Selection of a crystal with a target elastic constant C11 from crystals that contain cadmium

This section describes a search among 11 crystals that contain cadmium for an elastic constant C11 of 255.99 GPa, with a tolerance of 8.00 GPa. Calculations are performed with PBEsol in VASP 6.6.1, one candidate at a time.

Earlier calculations provide the formation energy for each candidate. These values are collected below.

| candidate | structure | formation energy (eV/atom) |
|---|---|---|
| CdP2O6 | P-31m | -1.974 |
| Cd2Hg2SeS3 | P3m1 | -0.379 |
| Cd3HgSe2S2 | P3m1 | -0.471 |
| CdSe | zinc blende | -0.560 |
| Cd2HgSeS2 | I-4m2 | -0.446 |
| ZnCdSe2 | P-4m2 | -0.600 |
| Cd3HgSeS3 | P3m1 | -0.487 |
| KCdBi | P4/nmm | -0.321 |
| Zn3CdO4 | R-3m | -1.278 |
| CdBi2O6 | P-31m | -0.920 |
| MgCdO2 | P-4m2 | -1.841 |

Among crystals that contain cadmium, earlier results show that the elastic constant C11 is mostly lower where the formation energy is higher. The candidates are chosen with this in mind.

The calculation of CdSe is carried out first and gives 63.77 GPa. The last result falls short of the target. A candidate with a lower formation energy is therefore calculated: Zn3CdO4 (-1.278 eV/atom), which yields 254.88 GPa. The target is thereby met within the tolerance, and this crystal is taken as the one looked for.